## Matching a target minimum direct gap among crystals that contain aluminium

The aim was to find which of 10 crystals that contain aluminium had a minimum direct gap of 2.39 eV, within 0.10 eV. The minimum direct gap was calculated with G0W0@PBE in VASP, one candidate at a time. The crystal structures had been relaxed beforehand with PBEsol.

The mean atomic mass was already known for every candidate, as listed below.

\begin{tabular}{lrr}
\hline
candidate & structure & mean atomic mass (u) \\
\hline
MgAlSe2I & P2/m & 67.23 \\
AlGa5N6 & Cm & 38.30 \\
SrHfAl2O6 & P4/mmm & 41.61 \\
Ga3AlAs4 & P-4m2 & 66.98 \\
Al4Bi2SbP & Pmm2 & 84.83 \\
AlGaB2N4 & Cm & 21.79 \\
AlInP2 & Cm & 50.94 \\
AlIn2N3 & P3m1 & 49.77 \\
Al2GaSb2As & Imm2 & 73.69 \\
AlInO3 & R3m & 37.96 \\
\hline
\end{tabular}

The choice of candidates followed earlier results for crystals that contain aluminium, in which a higher mean atomic mass mostly came with a smaller minimum direct gap.

The first candidate was Al4Bi2SbP, with a minimum direct gap of 0.75 eV. Since the value was below the target, the search moved to a lower mean atomic mass with Ga3AlAs4, at 66.98 u, which gave 1.46 eV. From the last two results, a straight line gave a mean atomic mass of roughly 43.60 u for the target. SrHfAl2O6, with 41.61 u, was nearest among those left and gave 4.39 eV. A result that high called for a higher mean atomic mass. The next candidate, AlInP2, with a mean atomic mass of 50.94 u, gave 2.37 eV. With this result, the crystal that had been sought was found after four runs.